At which share of Se replaced by Te does the lattice parameter b of In2Cu2Se3S (C2) come to 5.99 Å, within 0.02 Å? Runs with PBE in GPAW 26.7.0 were made to find out. Runs were possible only at the following settings: 0, 33.3, 66.7 and 100 %.

The run at 0 % came first and gave 5.79 Å. After the first run at an extreme setting gave a value that was too low, the search was limited to settings on one side. The result for 33.3 % was 5.91 Å. A straight line through the last two runs reached the target at about 55 %. The nearest setting available, 66.7 %, gave 6.00 Å. This was close enough to 5.99 Å, and the search was closed after three runs.